Which of 8 arsenic-doped crystals that contain selenium has a maximum gap near the Fermi level of 0.435 eV, within 0.030 eV? The maximum gap near the Fermi level is calculated for one candidate at a time with PBEsol in Quantum ESPRESSO 7.5.

From earlier calculations, the distance to the site's neighbours values are as follows.

| candidate | crystal structure | defect | mean distance to neighbours (Å) |
|---|---|---|---|
| ZnCd3Se4 | P-43m | As-doped, cell of 32 atoms | 2.526 |
| Zn6Se5S | Cm | As-doped, cell of 24 atoms | 2.390 |
| CdSe | wurtzite | As-doped, cell of 36 atoms | 2.574 |
| Cd2TeSe | P3m1 | As-doped, cell of 36 atoms | 2.578 |
| Cd2SeS | R3m | As-doped, +0.5% biaxial strain in the (0001) plane, cell of 28 atoms | 2.584 |
| BeCd3SeS3 | R3m | As-doped, cell of 32 atoms | 2.243 |
| RbKSe3 | P1 | As-doped, cell of 30 atoms | 2.408 |
| Cd3Te2Se | P3m1 | As-doped, cell of 36 atoms | 2.594 |

Among arsenic-doped crystals that contain selenium, a larger distance to the site's neighbours mostly goes with a smaller maximum gap near the Fermi level, according to earlier results. The search uses this.

1. The first candidate is As-doped BeCd3SeS3, with a calculated maximum gap near the Fermi level of 1.020 eV.
2. This is too high, so the next candidate has a larger distance to the site's neighbours: As-doped ZnCd3Se4, with 2.526 Å. It gives 0.446 eV.

This crystal meets the criterion, so no further candidates are checked.